For TaMoS4 (P-6m2), the biaxial strain in the (0001) plane that brings the volume per atom to 17.2 Å³ within 0.1 Å³ was sought through calculations with PBE+D3(BJ) in GPAW. The settings available for the runs are limited to -2.4, -1.2, 0, +1.2 and +2.4 %.

The search was begun at 0 %, where 18.0 Å³ was obtained.

Because stretching a crystal usually gives it more volume, a value that is too high indicates on which side the next setting should lie. Accordingly, −2.4 % was tried, with a result of 17.3 Å³. With this, the target was reached to within the tolerance after two runs in total.